### Determination of the biaxial strain in the (0001) plane required for a given density of ZnS (P6_3mc)

The question is at which biaxial strain in the (0001) plane the density of ZnS (P6_3mc) reaches 4.086 g/cm³, within 0.009 g/cm³. It is answered by calculations with r2SCAN in VASP. At settings other than -1.6, -0.8, 0, +0.8 and +1.6 %, no runs could be done.

The calculation at +1.6 % serves as a starting point and gives 4.045 g/cm³. It is known that stretching a crystal usually lowers its density. With the current value too low, the search therefore moves to 0 %, where the result is 4.138 g/cm³. A straight line through the last two runs reaches the target at about +0.89 %. The nearest available setting is +0.8 %, which gives 4.091 g/cm³. Since this value satisfies the tolerance, the search terminates after three runs.